We want to find the strain along [11-20] under uniaxial stress at which TaMoSe4 (P-6m2) has a density of 7.897 g/cm³, within 0.007 g/cm³. The runs are done with PBE+D3(BJ) in VASP. Keep in mind that calculations are available only at 0, +1, +2 and +3 %, so the answer has to be one of these settings.

Starting at 0 %, we find 7.986 g/cm³. So far the result is too high. Recall that stretching a crystal usually lowers its density. Following that, we try +2 % next and obtain 7.895 g/cm³. The result lies within the tolerance, and we are done. If we interpolate between the runs, we expect precisely 7.897 g/cm³ at about +1.96 %.